Here we search for the biaxial strain in the (0001) plane that gives Al2SeS (P3m1) a maximum zone-centre phonon frequency without LO shift of 474.2 cm⁻¹, with a tolerance of 0.7 cm⁻¹, by running PBE+D3(BJ) calculations in VASP 6.6.1. Runs are available at -0.8, 0, +0.8 and +1.6 % and at no other settings.

A first calculation at +1.6 % yields 470.0 cm⁻¹. The value from the first run, made at the end of the range, is too low. The remaining settings all lie on one side, so +0.8 % comes next. It yields 474.4 cm⁻¹. This is within the tolerance of the target, so the search ends here after two runs.